# Looking through single layers for the right effective hole mass

We had 12 single layers and wanted one with an effective hole mass of 2.0 mₑ, give or take 0.1 mₑ. Each candidate took its own rev-vdW-DF2 calculation in Quantum ESPRESSO 7.5, one after the other.

Here is the band gap for each candidate, as known from earlier calculations.

```
candidate	band gap (eV)
As4Te3S3	0.935
FeTe2C2N2	0.966
PdSeO3	1.091
InSiTe3	0.804
PtSnS4	1.169
MoSe2	1.511
ZnSnSeS	1.761
ZrSnF6	4.884
Si3H	0.878
PbC2O4	3.034
Ge2Sn2TeS3	0.397
AlIn2Se3	1.845
```

Among single layers, earlier results showed a larger band gap mostly going with a larger effective hole mass, and that guided which candidate we picked.

We started with MoSe2, which gave 0.7 mₑ. To bring the value up, the next pick had a larger band gap. It was PbC2O4, whose band gap was 3.034 eV, and the result was 2.2 mₑ. It was too high, so we went for a crystal with a smaller band gap. That was AlIn2Se3, at 1.845 eV, and it came out at 2.9 mₑ. The result for AlIn2Se3 moved away from the target, against the rule of thumb, so band gap was not all that mattered. We went on with the search. With the result above the target, we chose ZnSnSeS, which had a smaller band gap at 1.761 eV, and got 2.0 mₑ. That matched 2.0 mₑ, which made this the crystal we had been after.